Target: a change in volume per atom of 3.6 %, within 0.1 %, among 12 platinum-doped crystals. Candidates are computed one by one using PBE in VASP 6.6.1.

Below are the distances to the site's neighbours of the candidates, as found in earlier calculations.

```
candidate   crystal structure                      defect  mean distance to neighbours (Å)
FeAuPd6                P4/mmm  Pt-doped, cell of 32 atoms                             2.80
NiRu                     R-3m  Pt-doped, cell of 32 atoms                             2.65
Mn2BiSbO6                  R3  Pt-doped, cell of 30 atoms                             2.06
AlFeNiRu                F-43m  Pt-doped, cell of 32 atoms                             2.57
NiCu                  WC type  Pt-doped, cell of 36 atoms                             2.58
SrZrGa4Pd4               P4mm  Pt-doped, cell of 30 atoms                             2.59
LaRu2Si2               I4/mmm  Pt-doped, cell of 25 atoms                             2.46
FeNiB                    Amm2  Pt-doped, cell of 24 atoms                             2.55
Ti3Ir                   Pm-3n  Pt-doped, cell of 32 atoms                             2.82
NaCoO2               P6_3/mmc  Pt-doped, cell of 32 atoms                             2.04
HfNi2             cubic Laves  Pt-doped, cell of 24 atoms                             2.53
FePd                     R-3m  Pt-doped, cell of 32 atoms                             2.74
```

Among platinum-doped crystals, a larger distance to the site's neighbours has mostly gone with a smaller change in volume per atom in earlier results. The choice follows this. First up is Pt-doped LaRu2Si2: 0.0 %. Too low. Next is Pt-doped NaCoO2, with the smaller distance to the site's neighbours of 2.04 Å, giving 3.6 %. The target, 3.6 %, is met within tolerance, so the search ends with this crystal after two runs.